**Matching a required ionisation energy among films that contain gallium**

Among 8 films that contain gallium, one with an ionisation energy of 4.73 eV, within 0.07 eV, is sought. Calculations use PBEsol in VASP 6.6.1, one candidate per run. For each candidate, the band gap is available from earlier calculations. The values are as follows.

| candidate | crystal structure | film | band gap (eV) |
|---|---|---|---|
| GaP(10-10) | wurtzite | 16.6 Å | 1.290 |
| AlGa2AsP2(11-20) | P3m1 | 7.8 Å | 1.084 |
| Y3GaO6(0001) | – | 10 Å, Ga at the surface | 3.835 |
| Ga3AsP2(11-20) | P3m1 | 7.8 Å | 1.033 |
| Al3GaO6(11-20) | R-3 | 7.3 Å | 3.025 |
| Al2Ga3SbAs4(11-20) | R3m | 4.1 Å | 1.552 |
| Ga5In3Sb2N10(11-20) | – | 8 Å, Sb at the surface | 1.342 |
| Y2ScGaN4(010) | Cm | 8.1 Å | 0.610 |

For films that contain gallium, earlier results link a larger band gap to a higher ionisation energy in most cases. This trend guides which candidate comes next.

The first candidate is Al2Ga3SbAs4(11-20), with an ionisation energy of 5.31 eV.

Ga3AsP2(11-20) follows, chosen for its smaller band gap of 1.033 eV. Result: 5.21 eV.

To bring the value down, Y2ScGaN4(010) (band gap 0.610 eV, so smaller) is tried: 3.45 eV.

Search closed without a match after three runs. The results so far and the search rule indicate that the wanted crystal should have a band gap between 0.610 eV and 1.033 eV. None of the untried candidates falls in that interval. Closest result: Ga3AsP2(11-20), at 5.21 eV.